A search was undertaken among 11 films that contain silicon for an ionisation energy of 8.55 eV, within 0.10 eV. Candidates are treated individually, with PW91 in VASP. Structural relaxation had been carried out in advance with PBEsol, and the resulting geometries were used as given.

Earlier calculations give the following values of the band gap for the candidates.

```
candidate        crystal structure                    film  band gap (eV)
Si3Ge(11-20)                   R3m         7.8 Å, H-capped            1.2
SiGe(110)              zinc blende         9.8 Å, H-capped            1.1
SiGe3(11-20)                  P3m1         5.9 Å, H-capped            2.0
Sr2Ca2SiGe(100)             Pmn2_1                   9.8 Å            0.3
SiSnSeO3(010)                    –  9 Å, Se at the surface            0.7
SiO2(0001)                  P3_221                   7.3 Å            3.6
SiGeSn2(11-20)                 R3m         8.5 Å, H-capped            0.7
Si3N4(0001)                 P6_3/m                   5.8 Å            2.3
HfSiO4(110)               I4_1/amd                  11.6 Å            4.6
ZrSiO4(110)                  F-43m                  11.7 Å            1.0
Ge2SiN4(010)                P2_1/m                   7.6 Å            1.0
```

For films that contain silicon, a larger band gap has mostly been accompanied by a higher ionisation energy in earlier results. This relation is used to direct the search.

1. The search started from SiGeSn2(11-20), for which the calculated ionisation energy is 4.57 eV.
2. The last result is too low, so a crystal with a larger band gap was taken next: SiO2(0001), with a band gap of 3.6 eV. It gave 8.55 eV.

SiO2(0001), with a result of 8.55 eV, fulfils the target, and the search is complete.